We search 12 crystals of two elements for one whose density equals 4.132 g/cm³ within 0.200 g/cm³. Each candidate in turn gets a calculation with BEEF-vdW in VASP 6.6.1. The following table shows the mean atomic mass, known in advance for every candidate.

| candidate | structure | mean atomic mass (u) |
|---|---|---|
| AlRu | CsCl type | 64.0 |
| ZnS | wurtzite | 48.7 |
| ScS | rock salt | 38.5 |
| PbTe | rock salt | 167.4 |
| PbS | rock salt | 119.6 |
| CdS | wurtzite | 72.2 |
| NbRh | P4/mmm | 97.9 |
| TiCo3 | Cu3Au type | 56.2 |
| PbSe | rock salt | 143.1 |
| GaF | zinc blende | 44.4 |
| BaS | rock salt | 84.7 |
| SnSe2 | CdI2 type | 92.2 |

The choice follows a trend from earlier results for crystals of two elements: those with a higher mean atomic mass mostly have a higher density.

Starting with PbSe, we find a density of 7.689 g/cm³.

Too high, so we pick a crystal with a lower mean atomic mass, namely BaS at 84.7 u. It yields 4.121 g/cm³.

The crystal thus fulfils the condition, and the search ends after two runs.